Which of 11 crystals of space group P6/mmm has an elastic constant C33 of 204.9 GPa, within 10.0 GPa? We calculate the elastic constant C33 with PET-OMAD-S in UPET, one candidate at a time. The starting point is the formation energy of each candidate, which earlier calculations supply as follows.

| candidate | formation energy (eV/atom) |
|---|---|
| SrZn2Cu3 | -0.132 |
| BaSi2 | -0.392 |
| ZrHfBe10 | -0.239 |
| TaB2 | -0.719 |
| YH2Cl | -1.142 |
| TiB2 | -1.128 |
| LaAg3Si2 | -0.202 |
| CaCu5 | -0.108 |
| AuC6 | 0.422 |
| HfBe5 | -0.229 |
| KYAu10 | -0.253 |

The choice of the next candidate follows a trend seen in earlier results for crystals of space group P6/mmm: a higher formation energy mostly comes with a lower elastic constant C33.

For CaCu5, our first candidate, the calculation yields 187.2 GPa. Too low a value calls for a lower formation energy. With -0.132 eV/atom, SrZn2Cu3 fits, and its calculation yields 148.9 GPa. Here SrZn2Cu3 departs from the expected trend and moves away from the target, so more than the formation energy matters. The search continues. We are below the target and move to KYAu10, whose formation energy of -0.253 eV/atom is lower. This gives 201.9 GPa. With this crystal the search reaches its goal. It takes three runs in all.